This section looks for the thickness of a film with (010) faces that brings the work function of ZrWSi2 (Pmc2_1) to 4.090 eV within 0.030 eV. Each run is a PBE calculation in CP2K 2026.2. Calculations are limited to this set: 5, 10, 15 and 20 Å.

At 10 Å, our first calculation gives 3.525 eV. The value is below the target, but from a single run we cannot tell the direction. A second run at 5 Å gives 4.080 eV. That falls within the tolerance, so the search is finished.